To find the share of Si replaced by Ge at which Si (diamond) has a longitudinal speed of sound of 8.4 km/s (within 0.2 km/s), I ran a series of PBE calculations with VASP 6.6.1. We can run the calculation at 0, 12.5, 50 and 75 % and at no other setting.

The first run, at 0 %, gives 8.7 km/s. The first run used the setting at the very end of the range, and its result was too high, so the search continued with the settings on the only side left, beginning with 50 %. It gave 6.3 km/s. The target is bracketed by the runs at 0 % and 50 %. Trying 12.5 %, which lies between the two, gives 7.9 km/s. Both 0 % and 12.5 % were run, and the target of 8.4 km/s sits between their results, but neither is close enough to count. Of the two, 0 % is closer at 8.7 km/s. Drawing a straight line between the two results gives an estimate of about 5 %.